**Finding a crystal with a chosen ionisation energy among films that contain oxygen**

We search 11 films that contain oxygen for an ionisation energy of 6.03 eV, allowing 0.10 eV either way. One candidate at a time, the ionisation energy is calculated with PBE in Quantum ESPRESSO. The atomic positions and cell shapes were relaxed in advance, using PBEsol. For each candidate, the band gap is already known from earlier calculations. The values are collected in the following table.

\begin{tabular}{lrrr}
\hline
candidate & crystal structure & film & band gap (eV) \\
\hline
TiO2(101) & – & 10 Å, O at the surface & 2.153 \\
Sc2Al8O15(0001) & – & 11 Å, Sc at the surface & 1.828 \\
ZrSiO4(001) & – & 8 Å, O at the surface & 4.173 \\
Si2Ge2SbN3O2(100) & – & 10 Å, Sb at the surface & 1.137 \\
SiO2(001) & rutile & 5.4 Å & 4.275 \\
BeO(10-10) & wurtzite & 4.7 Å & 5.426 \\
SnSO(001) & P2\_13 & 11.5 Å & 1.055 \\
HfO2(100) & P4\_2/nmc & 3.6 Å & 3.916 \\
Si4AsN3O2(110) & – & 9 Å, As at the surface & 0.880 \\
ZrO2(100) & P4\_2/nmc & 9.0 Å & 3.065 \\
Mg2SnO4(010) & Pbam & 14.7 Å & 3.077 \\
\hline
\end{tabular}

We can use what earlier results tell us about films that contain oxygen. In these, the ones with a larger band gap mostly also have a higher ionisation energy, and this steers the search. Starting with ZrSiO4(001), we find an ionisation energy of 7.38 eV. The result is above the target. We therefore move to a smaller band gap and try ZrO2(100) (3.065 eV), which gives 5.08 eV. A straight line through the last two results puts the target at a band gap of about 3.523 eV. Of the candidates left, HfO2(100) comes nearest (3.916 eV), and it gives 6.03 eV. This is the crystal that meets the target, found after three runs.